# Screening of crystals that contain zinc for a given Young's modulus

We ask which of 11 crystals that contain zinc has a Young's modulus of 44 GPa, within 2 GPa. We compute the Young's modulus for one candidate at a time with MACE-MPA-0 in MACE.

The table gives the formation energy of the candidates, taken from earlier calculations.

```
candidate	structure	formation energy (eV/atom)
Zn2CdHg2Te5	Imm2	-0.362
MgHf4ZnO10	Amm2	-3.305
ZnAu	CsCl type	-0.211
CaZn5O6	P31m	-1.802
Ca2Zn2CdO5	R3m	-1.967
Zn2CuO3	P3m1	-1.205
Li4ZnAg2Si	R3m	-0.244
ZnAg2O2	P2_1/c	-0.628
Zn2Cd4Se5S	P3m1	-0.650
Zn2HgO3	P3m1	-1.100
Zn3CdSe2S2	R3m	-0.716
```

Previous results on crystals that contain zinc indicate that the Young's modulus is mostly lower where the formation energy is higher. The search relies on this trend.

We start with ZnAg2O2, which gives 32 GPa. This falls short of the target. The next candidate has a lower formation energy. We choose Zn2HgO3, with -1.100 eV/atom, which yields 71 GPa. Fitting a straight line to the last two results gives a formation energy of about -0.773 eV/atom. Of the candidates left, Zn3CdSe2S2 lies closest with -0.716 eV/atom. The calculation returns 62 GPa. This exceeds the target. The next candidate has a higher formation energy. We choose Zn2Cd4Se5S, with -0.650 eV/atom, which yields 44 GPa. It matches 44 GPa within the tolerance. The search ends after four runs.